The biaxial strain in the (0001) plane at which MgAg (R-3m) reaches a target density

We determine the biaxial strain in the (0001) plane at which MgAg (R-3m) has a density of 6.467 g/cm³. The tolerance is 0.020 g/cm³. Calculations use LDA as implemented in SIESTA. Calculations are available only at -4.5, -3, -1.5 and 0 %.

Our first run uses -4.5 % and returns 6.733 g/cm³. The current result is too high. It is known that stretching a crystal usually lowers its density. This points to -3 %, which yields 6.590 g/cm³. A straight line through the last two runs reaches the target near -1.7 %. The nearest available setting is -1.5 %. It gives 6.456 g/cm³. The search is complete after three runs, as this result lies within the tolerance.